The question: which of 12 films with (100) faces has a minimum direct gap of 4.600 eV, within 0.100 eV? The minimum direct gap is calculated with PBE in VASP 6.6.1, for one candidate at a time. Earlier calculations give the mean nearest-neighbour distance of each candidate. They are listed below.

| candidate | crystal structure | film | mean nearest-neighbour distance (Å) |
|---|---|---|---|
| Al2GaAs3(100) | – | 10 Å, As at the surface | 2.467 |
| ZnAg2SiSe4(100) | I-4 | 9.0 Å | 2.369 |
| Na2ZnSnSb2(100) | – | 9 Å, Sn at the surface | 2.936 |
| NaLiC2(100) | Imm2 | 4.1 Å | 1.805 |
| Al2SeS(100) | Pmn2_1 | 9.4 Å | 2.309 |
| HfSnO4(100) | C2/m | 10.5 Å | 2.062 |
| YSc4N5(100) | C2/m | 9.4 Å | 2.107 |
| Al3Sb2P(100) | I-4m2 | 8.5 Å | 2.523 |
| GaIn2AsP2(100) | Imm2 | 6.2 Å | 2.461 |
| SiO2(100) | P4_2/mnm | 8.5 Å | 1.744 |
| YSc5N6(100) | C2/m | 6.9 Å | 2.264 |
| Te5Se(100) | P2 | 17.4 Å | 2.749 |

Earlier work on films with (100) faces helps here. In those crystals, the minimum direct gap mostly falls as the mean nearest-neighbour distance rises. So we pick candidates accordingly.

We begin with ZnAg2SiSe4(100). It gives 1.546 eV. The value falls short. We choose SiO2(100) next, since its mean nearest-neighbour distance, 1.744 Å, is smaller. It gives 4.556 eV. This is the crystal we were looking for.